SiGe (Pmma): the biaxial strain in the (100) plane required for a specified minimum optical phonon frequency

We searched for the biaxial strain in the (100) plane that brought the minimum optical phonon frequency of SiGe (Pmma) to 100.7 cm⁻¹, within 0.5 cm⁻¹, using PW91 calculations performed with VASP 6.6.1. The grid of settings comprised -2.4, -1.2, 0, +1.2 and +2.4 % only.

The initial setting was 0 %, giving 99.2 cm⁻¹. Since the value was below the target and one run gave no indication of direction, a second calculation was performed at -1.2 %, yielding 96.0 cm⁻¹.

The direction was therefore reversed, and the run at +1.2 % gave 101.7 cm⁻¹. Between 0 % and +1.2 %, two adjacent settings, the results enclosed the target of 100.7 cm⁻¹, but neither came within the tolerance. The closer of the two was +1.2 %, which gave 101.7 cm⁻¹. By linear interpolation, the target would be reached at about +0.7 %.

The following table summarizes every run carried out for this section, in chronological order.

```
strain (%)  min. optical phonon at Γ (cm⁻¹)
0                                      99.2
-1.2                                   96.0
1.2                                   101.7
```